Searching crystals that contain yttrium for a chosen density

We have 14 crystals that contain yttrium. We want one with a density of 5.437 g/cm³, give or take 0.100 g/cm³. Each candidate is calculated separately with PBEsol in ABINIT.

The table below lists the mean atomic mass of every candidate. These values are already known.

| candidate | structure | mean atomic mass (u) |
|---|---|---|
| YAuO2 | P6_3/mmc | 79.5 |
| LuY | R-3m | 131.9 |
| Y2O3 | P-3m1 | 45.2 |
| YTaO4 | P-4m2 | 55.6 |
| YScGaN3 | Imm2 | 40.9 |
| YAlO3 | cubic perovskite | 32.8 |
| YGa2InO6 | R3 | 43.9 |
| YTaO4 | P2/c | 55.6 |
| YRh | CsCl type | 95.9 |
| Y2Ti2O7 | C2/m | 35.0 |
| YAsO4 | I4_1/a | 38.0 |
| YBi | rock salt | 148.9 |
| YSn3 | Cu3Au type | 111.3 |
| Y5GaN6 | P-6m2 | 49.9 |

For crystals that contain yttrium, a higher mean atomic mass mostly goes with a higher density. Earlier results show this. It helps us pick the next candidate.

1. The search starts at Y2O3. There the density is 5.660 g/cm³.
2. The value lies above the target. The next candidate should have a lower mean atomic mass. YAsO4 has 38.0 u, and it gives 5.476 g/cm³.

This is the crystal we were looking for. The search stops here.